We look for the pressure at which Sc2GaN3 (Immm) has a mean nearest-neighbour distance of 2.1619 Å, within 0.0030 Å, and run PBE calculations in VASP 6.6.1 to find it. For this question, the data set offers runs at 0, 5, 10 and 20 GPa and nowhere else.

The first run, at 0 GPa, gives 2.1926 Å. Because the value is too high and pressure usually brings the atoms closer together, the search chooses 10 GPa next. That run returns 2.1611 Å. The result is close enough to the target, and no further run is needed.